**Screening films that contain magnesium by electron affinity**

We search 8 films that contain magnesium for an electron affinity of 4.6 eV, with a tolerance of 0.1 eV. Candidates are calculated one by one using PBE+D3 in VASP. Structure relaxation was done separately, with PBE, before these runs.

Known values of the band gap from earlier calculations are given for all candidates in the table below.

| candidate | crystal structure | film | band gap (eV) |
|---|---|---|---|
| MgGeN2(11-20) | P3m1 | 6.5 Å | 0.992 |
| Mg2SnO4(100) | Pbam | 13.0 Å | 1.650 |
| MgZnO2(11-20) | R3m | 9.8 Å | 1.844 |
| MgCdSe2(11-20) | P3m1 | 6.5 Å | 2.176 |
| MgSiO3(0001) | R-3 | 9.2 Å | 3.997 |
| MgCdTe2(11-20) | R3m | 11.6 Å | 1.724 |
| Mg2ZnCdO4(010) | Amm2 | 16.0 Å | 0.969 |
| CaMgS2(10-10) | R-3m | 5.6 Å | 2.091 |

Among films that contain magnesium, a larger band gap has mostly gone with a smaller electron affinity in earlier results. The search uses this to choose candidates. We start with MgCdSe2(11-20) and obtain an electron affinity of 3.8 eV. Since the value is below the target, the next choice is MgCdTe2(11-20), whose band gap is smaller at 1.724 eV. The result is 3.8 eV. This is too low, so the next candidate has a smaller band gap: MgGeN2(11-20), with 0.992 eV. It gives 4.1 eV. The value is too low. Mg2ZnCdO4(010), with a smaller band gap of 0.969 eV, comes next and gives 4.6 eV. This crystal is the one that was looked for, and the search ends.